We want the share of Sb replaced by Bi at which Li3Sb (Fm-3m) has a density of 4.57 g/cm³, to within 0.08 g/cm³. To find it we run r2SCAN in GPAW 26.7.0 at several settings. The setup allows runs at 0, 25, 50, 75 and 100 % and at nothing in between.

Starting point: 50 %, which gives 4.22 g/cm³. We are below the target and do not yet know which way to move. So the next run is at 25 %, which gives 3.79 g/cm³. Drawing a straight line through the last two points puts the target near 70 %. So we go to 75 %, which gives 4.63 g/cm³. The result lies within the tolerance, and we stop the search at this point.